Question: which of 12 crystals that contain bismuth has a density of 8.399 g/cm³, within 0.200 g/cm³? The density is calculated with PBE in VASP, one candidate at a time.

Known mean atomic mass for each candidate:

| candidate | structure | mean atomic mass (u) |
|---|---|---|
| Mg3BiAs2P | P-6m2 | 66.1 |
| BiTe | R-3m | 168.3 |
| Be3InBi2P | P-6m2 | 84.4 |
| LuTa2BiSe8 | Cm | 114.8 |
| InCu3PdBi | P-6m2 | 103.5 |
| PdPt3Bi8 | R-3 | 197.0 |
| LiBiSe2 | P4mm | 93.5 |
| LaBi | rock salt | 173.9 |
| In5BiSb4 | R3m | 127.0 |
| NbPb2BiO6 | P4/mmm | 81.2 |
| Ba2YBiO6 | Fm-3m | 66.9 |
| Li5BiO | F-43m | 37.1 |

Trend for crystals that contain bismuth: higher mean atomic mass, mostly higher density. Used to guide the search.

Run 1 is Ba2YBiO6. Its density comes out as 6.796 g/cm³.

The result is below the target. LiBiSe2 has a higher mean atomic mass (93.5 u) and is tried next. It gives 6.025 g/cm³.

The result for LiBiSe2 moved away from the target, against the rule of thumb. So the mean atomic mass is not all that counts. The search goes on. Since that falls short, I pick LuTa2BiSe8, with the higher mean atomic mass of 114.8 u. Its result is 6.539 g/cm³.

A linear estimate from the last two results gives a mean atomic mass of about 191.9 u. The nearest candidate left is PdPt3Bi8 (197.0 u). Result: 12.300 g/cm³.

A straight line through the last two results puts the target at a mean atomic mass of about 141.3 u. Of the candidates left, In5BiSb4 comes nearest, with 127.0 u. It gives 5.662 g/cm³.

By a straight line through the two latest results, the target lies near a mean atomic mass of 155.9 u. BiTe is closest among the rest, at 168.3 u, and gives 8.284 g/cm³.

That matches 8.399 g/cm³. Search done after six runs.